**Finding a crystal with a given density among crystals that contain silicon**

To find which of 11 crystals that contain silicon reaches a density of 1.7 g/cm³ within 0.2 g/cm³, candidates are calculated in turn with PBE in VASP 6.6.1. The mean atomic mass is already known for each candidate and is listed in the following table.

| candidate | structure | mean atomic mass (u) |
|---|---|---|
| W2Si | I4/mcm | 131.92 |
| PtSi4Ge | Cmmm | 63.34 |
| Si2O | Ima2 | 24.06 |
| SiSbS3 | P4/mmm | 49.20 |
| Li4SiN | P-6m2 | 11.64 |
| Si2N | Pnma | 23.39 |
| SiF7 | P-43m | 20.13 |
| Al3Si2F | R-3m | 26.02 |
| CsSi3 | P-3m1 | 54.29 |
| Al3Si2N3 | P3m1 | 22.39 |
| CrSiB3 | P-6m2 | 22.50 |

Previous work on crystals that contain silicon indicates that a higher mean atomic mass usually accompanies a higher density. This relation helps decide which candidate to try next.

1. Starting with CrSiB3, we obtain 3.5 g/cm³.
2. The value is above the target. The next candidate therefore has a lower mean atomic mass: Li4SiN, at 11.64 u, gives 1.4 g/cm³.
3. A straight line through the last two results puts the target at a mean atomic mass of about 13.19 u. Of the crystals left, SiF7 comes nearest (20.13 u), and it gives 1.7 g/cm³.

This crystal is therefore the one that was looked for, and the search ends here.